Which of 13 crystals of space group P-42m has a band gap of 4.970 eV? A deviation of up to 0.100 eV is accepted. The band gap is computed with r2SCAN in VASP 6.6.1, for one crystal after another.

Earlier calculations give the mean nearest-neighbour distance for every candidate. They are listed below.

```
candidate,mean nearest-neighbour distance (Å)
Ga4SbAsP2,2.431
MgZn2As2P4,2.472
Al4SbAsP2,2.441
Mg3Sb2As2P2,2.667
In4SbAsP2,2.623
Al4Bi2SbAs,2.595
Ag2HgI4,2.841
ZrHf3O8,2.052
CaZn6CdS8,2.386
Zn3Sn3As4,2.663
LiMgPdSn,2.775
Hg4TeSe2S,2.652
AlGaIn2As4,2.514
```

Earlier results cover crystals of space group P-42m. They show that a larger mean nearest-neighbour distance mostly comes with a smaller band gap. The workflow uses this to pick candidates.

MgZn2As2P4 is calculated first. It gives 0.000 eV. The result lies below the target. The search moves to a smaller mean nearest-neighbour distance. The next candidate is ZrHf3O8, with 2.052 Å. It yields 4.980 eV. This is the crystal the search was looking for. It was found after two runs.